Using the unnamed code and PBE, we search for the strain along [0001] under uniaxial stress at which ZnCd3Te2Se2 (P3m1) reaches a density of 5.49 g/cm³ within 0.01 g/cm³. Calculations are available only at the following settings: -4.5, -3, -1.5 and 0 %.

The first run, at 0 %, gives 5.40 g/cm³. So far the result is too low. We know that stretching a crystal usually lowers its density. Following that, the next run uses −3 % and yields 5.46 g/cm³. From a linear estimate based on the last two results, the target lies near −4.5 %. At −4.5 %, the closest setting, the result is 5.49 g/cm³. This is within the tolerance, so the search ends.

For reference, all runs from this exercise are collected here in the order they were carried out.

| strain (%) | density (g/cm³) |
|---|---|
| 0 | 5.40 |
| −3 | 5.46 |
| −4.5 | 5.49 |